We look for the biaxial strain in the (100) plane that gives AgInTe2 (I-42d) a volume per atom of 34.925 Å³, within 0.030 Å³. Each run is a MACE-MPA-0 calculation in MACE. Pick the setting from this list: -2.4, -1.6, -0.8 and 0 %. Other values cannot be run.

At 0 %, the first run gives 35.092 Å³. With -1.6 % we get 34.753 Å³. We chose this setting because the last value was too high and stretching a crystal usually gives it more volume.

From the last two runs, a straight line points to about -0.79 %. We use -0.8 %, the nearest available setting. The result is 34.929 Å³. This is close enough to 34.925 Å³. We stop after three runs.